### Search for the biaxial strain in the (0001) plane that gives Al2SbP (R3m) a target mean nearest-neighbour distance

Sought: the biaxial strain in the (0001) plane at which the mean nearest-neighbour distance of Al2SbP (R3m) reaches 2.4660 Å, within 0.0020 Å. This is answered by calculations with PBEsol in VASP 6.6.1. No settings other than -2, -1, 0, +1 and +2 % are available for runs.

The search begins at 0 %, which gives 2.4495 Å.

The value so far is too low. Since stretching a crystal usually moves its atoms apart, +2 % was run next. It gave 2.4663 Å.

The target of 2.4660 Å is met within the tolerance. The search is complete after two runs.